### Dependence of the density of RuMoN2 (R-3m) on pressure

At which pressure does RuMoN2 (R-3m) attain a density of 9.51 g/cm³, within 0.01 g/cm³? The question was addressed by a series of r2SCAN calculations in VASP. No settings other than 0, 2, 4, 6 and 8 GPa are accessible in the calculations.

Starting at 0 GPa gave 9.45 g/cm³. Because pressure raises the density, a result that is too low indicates on which side the next setting lies. 2 GPa was therefore run, giving 9.51 g/cm³. This lies within the tolerance, and the search was completed.